Calculations with MS2 (GPAW) were used to establish which pressure brings the maximum zone-centre phonon frequency without LO shift of TlPbI3 (cubic perovskite) to 156.9 cm⁻¹, with a tolerance of 4.0 cm⁻¹. Only the settings 0, 2, 4 and 6 GPa were accessible in the calculations.

The first run, at 0 GPa, gives 82.1 cm⁻¹. Here the opening run sat at a limit of the range and came out too low. The search therefore turns to the remaining side, where 4 GPa gives 139.5 cm⁻¹.

Joining the last two runs by a straight line gives an estimate of about 5.2 GPa, and the closest setting that can be used, 6 GPa, gives 155.9 cm⁻¹. This lies within the tolerance, so the search ends here.